The target for YNiSb (half-Heusler) is a mean nearest-neighbour distance of 2.7051 Å, within 0.0010 Å. The setting to find is the strain along [001] under uniaxial stress, and LDA calculations in CP2K are used for it. The choice is limited to -1.5, 0, +1.5 and +3 %. Settings in between can't be run.

A first run at +1.5 % comes out at 2.6963 Å. So far the result is too low. We know that stretching a crystal usually moves its atoms apart. That points to +3 %, which gives 2.7052 Å. Close enough to the target of 2.7051 Å. The search ends after two runs.